Target: a Debye temperature of 401.92 K (tolerance 8.00 K) for Ni (fcc), to be reached by adjusting the share of Ni replaced by Cu. Method PBEsol, code VASP. Calculations are limited to 0, 25, 50, 75 and 100 %.

The first run, at 75 %, gives 379.41 K. The value is too low, and a single point gives no direction. A second run at 25 % gives 471.77 K.

The target is bracketed by 25 % and 75 %. Running at 50 %, in between, gives 419.54 K. Between the neighbouring settings 50 % and 75 % the result passes through 401.92 K, yet neither is within tolerance. The nearer of the two is 50 %, giving 419.54 K. The linear estimate for the target is about 61 %.